Finding the biaxial strain in the (001) plane that gives Nb3Mo2CN4 (Amm2) the wanted density

The question here is what biaxial strain in the (001) plane brings the density of Nb3Mo2CN4 (Amm2) to 8.337 g/cm³, to within 0.020 g/cm³. Calculations with PBE in Quantum ESPRESSO 7.5 answer it. The runs are limited to the following settings: -1.5, -0.75, 0, +0.75 and +1.5 %.

Starting at 0 % gives 8.388 g/cm³.
Stretching a crystal usually lowers its density. Given that the value is too high, +0.75 % is the sensible next setting, and it gives 8.297 g/cm³.
Between 0 % and +0.75 % there is no other setting, and the target of 8.337 g/cm³ sits between their results. Neither is within the tolerance. The nearer one is +0.75 %, giving 8.297 g/cm³. Drawing a straight line between the two gives about +0.42 % for the target.